**A target net spin moment per atom among films that contain fluorine**

Which of the 8 films that contain fluorine has a net spin moment per atom of 0.329 μB, within 0.010 μB? We calculate the net spin moment per atom of one candidate after another with PBE in Quantum ESPRESSO.

We begin from the mean nearest-neighbour distances obtained in earlier calculations, shown for each candidate in the table that follows.

```json
[
  {"candidate": "CrCuF4(100)", "crystal structure": "Cmmm", "film": "6.8 Å", "mean nearest-neighbour distance (Å)": 1.9648},
  {"candidate": "Cs2TlFeF6(110)", "crystal structure": "Fm-3m", "film": "9.9 Å", "mean nearest-neighbour distance (Å)": 2.2491},
  {"candidate": "VBiN2F2(010)", "crystal structure": "Cmmm", "film": "7.5 Å", "mean nearest-neighbour distance (Å)": 2.0060},
  {"candidate": "Rb2KCrF6(110)", "crystal structure": "Fm-3m", "film": "6.3 Å", "mean nearest-neighbour distance (Å)": 2.1683},
  {"candidate": "MgNiF4(100)", "crystal structure": "Cmmm", "film": "13.2 Å", "mean nearest-neighbour distance (Å)": 1.9839},
  {"candidate": "AlFeF5(100)", "crystal structure": "Immm", "film": "5.4 Å", "mean nearest-neighbour distance (Å)": 1.8245},
  {"candidate": "Rb2LiFeF6(11-20)", "crystal structure": "P-3m1", "film": "6.1 Å", "mean nearest-neighbour distance (Å)": 2.0850},
  {"candidate": "LiFeF4(100)", "crystal structure": "Cmmm", "film": "9.7 Å", "mean nearest-neighbour distance (Å)": 1.8795}
]
```

Among films that contain fluorine, a larger mean nearest-neighbour distance has mostly gone together with a smaller net spin moment per atom in earlier results. This trend, which we apply only within films that contain fluorine, guides our choice. The first candidate is VBiN2F2(010), whose net spin moment per atom comes out at 0.022 μB. The value is too low. A smaller mean nearest-neighbour distance should help, so we take AlFeF5(100), whose mean nearest-neighbour distance is 1.8245 Å, and obtain 0.571 μB. On a straight line through the last two points, the target corresponds to a mean nearest-neighbour distance of about 1.9045 Å. We therefore take LiFeF4(100), whose mean nearest-neighbour distance of 1.8795 Å is the closest left, and obtain 0.787 μB. With LiFeF4(100), the value moved away from the target instead of towards it, which shows that the mean nearest-neighbour distance is not the only factor. We continue the search. Since the result is above the target, we turn to a crystal with a larger mean nearest-neighbour distance, namely MgNiF4(100) (1.9839 Å). It gives 0.333 μB. This is the crystal we were looking for, so the search ends here after four runs.